# SrF2 (fluorite): finding the biaxial strain in the (001) plane that gives the wanted band gap

At which biaxial strain in the (001) plane does the band gap of SrF2 (fluorite) come to 6.77 eV, within 0.01 eV? We run PBE calculations in Quantum ESPRESSO to find out. We restrict the search to 0, +0.5, +1 and +1.5 %, since the setup allows runs at these settings only.

Our first run uses 0 % and returns 6.84 eV.

At the outermost setting the first run gives a value that is too high. The remaining candidates all lie on one side, and the next run, with +0.5 %, gives 6.78 eV. The value is close enough to 6.77 eV, so no further runs follow.